**Strain along [010] under uniaxial stress as a handle on the volume per atom of WP2 (Cmc2_1)**

Using PET-MAD-S 1.6 in UPET, we vary the strain along [010] under uniaxial stress for WP2 (Cmc2_1) until its volume per atom comes to 14.741 Å³, within 0.020 Å³. Only the settings -2, -1, 0, +1 and +2 % are available for runs.

The search begins with a run at 0 %, which gives 14.816 Å³. The value so far is too high. Since stretching a crystal usually gives it more volume, the next run uses -2 %, which gives 14.661 Å³. From the last two runs, a linear estimate places the target at about -1.0 %. At -1 %, the nearest available setting, we obtain 14.737 Å³. The run at -1 % gives 14.737 Å³, which meets the target of 14.741 Å³. This took three runs.